# Finding the strain along [1-100] under uniaxial stress that gives CdZnS2 (P3m1) a desired volume per atom

The question here is at which strain along [1-100] under uniaxial stress the volume per atom of CdZnS2 (P3m1) reaches 22.233 Å³, within 0.010 Å³. Calculations with Stillinger-Weber in LAMMPS are used to answer it. Calculations are available only at the following settings: -0.75, 0, +0.75 and +1.5 %.

The first run, at 0 %, gives 22.154 Å³. With the result too low, we can rely on a simple physical fact: stretching a crystal usually gives it more volume. The setting that this suggests next is +0.75 %, and it gives 22.231 Å³. The result lies within the tolerance of the target value, so no further runs are needed.